Control of density in BaZrAl2O6 (P2_1/m) by pressure

The objective is a density of 4.70 g/cm³ for BaZrAl2O6 (P2_1/m), to within 0.02 g/cm³, by adjusting the pressure. Each run is a PET-MAD-S 1.6 calculation in UPET. Only the following settings can be evaluated: 0, 1.5, 3 and 6 GPa.

The first run, at 0 GPa, gives 4.52 g/cm³. At this stage the result is too low. It is known that pressure raises the density. The search therefore moves to 1.5 GPa, where the value is 4.62 g/cm³. A straight line through the last two runs reaches the target at about 2.7 GPa. The nearest available setting is 3 GPa, which gives 4.69 g/cm³. This meets the tolerance, and the search is complete after three runs.